## Search for the biaxial strain in the (0001) plane that gives Ga2In2TeSe3 (P3m1) a target minimum direct gap

The question is at which biaxial strain in the (0001) plane the minimum direct gap of Ga2In2TeSe3 (P3m1) reaches 0.806 eV, within 0.020 eV. Calculations with r2SCAN+D3(BJ) in VASP answer it. Only the settings -2.4, -1.6, -0.8 and 0 % are available for runs.

Run 1: 0 %. Result: 0.664 eV. Run 1 used the outermost setting. The value was below the target. Settings past this end do not exist. The search therefore continues inward with -0.8 %. This run gives 0.813 eV. This value is within the tolerance around the target of 0.806 eV. The search is complete after two runs.